Wanted is the biaxial strain in the (0001) plane at which the mean nearest-neighbour distance of Al3AsP2 (P3m1) comes to 2.3857 Å, give or take 0.0009 Å. The answer comes from calculations with MACE-MPA-0 in MACE 0.3.16. Results can be obtained at -2.4, -1.6, -0.8 and 0 % only.

The first run is at 0 % and gives 2.3905 Å. So far the value is too high. It is known that stretching a crystal usually moves its atoms apart. This points to -1.6 % as the next setting. The result is 2.3794 Å. The linear estimate from the last two runs is about -0.69 %. The next run uses the nearest available setting, -0.8 %, and gives 2.3854 Å. This lies within the tolerance. The search ends after three runs.